Share of Ag replaced by Au required for a given density of InAgIN (I2_12_12_1)

Calculations with PBE+D3(BJ) in SIESTA determine which share of Ag replaced by Au brings the density of InAgIN (I2_12_12_1) to 7.648 g/cm³, within 0.080 g/cm³. Only the settings 0, 25, 50, 75 and 100 % are accessible to the calculations.

The search starts at 25 %, which gives 6.519 g/cm³. Below target. To find the direction, the next run is made at 75 %, which gives 7.282 g/cm³.

A straight line through the last two runs reaches the target at about 99 %. The nearest available setting is 100 %, which gives 7.665 g/cm³. With this result inside the tolerance of the target, the search is complete.